**The minimum optical phonon frequency of crystals of two elements and the search for a target value**

Among 10 crystals of two elements, one with a minimum optical phonon frequency of 36 cm⁻¹ (tolerance 5 cm⁻¹) is sought. Each candidate is calculated in turn with AM05 in VASP.

Each candidate's volume per atom, taken from earlier calculations, is listed below.

```
candidate   structure  volume per atom (Å³)
GeS               R3m                 19.47
Al3Ru2          P-3m1                 15.21
CdSe         wurtzite                 28.56
GeSe              R3m                 22.05
CuAu           P4/mmm                 14.16
PtAs        NiAs type                 17.47
CdTe         wurtzite                 34.68
CdS          wurtzite                 25.06
B6P              R-3m                  8.67
LaPd3      Cu3Au type                 17.84
```

Earlier results for crystals of two elements show that those with a larger volume per atom mostly have a lower minimum optical phonon frequency. This guides the choice. First: Al3Ru2, giving 156 cm⁻¹. Too high. Next is CdS, whose volume per atom is larger (25.06 Å³). Result: 47 cm⁻¹. A linear estimate places the target near a volume per atom of 26.05 Å³. Of the remaining candidates, CdSe (28.56 Å³) is closest and yields 34 cm⁻¹. This matches 36 cm⁻¹ within the tolerance, so this crystal is the one looked for.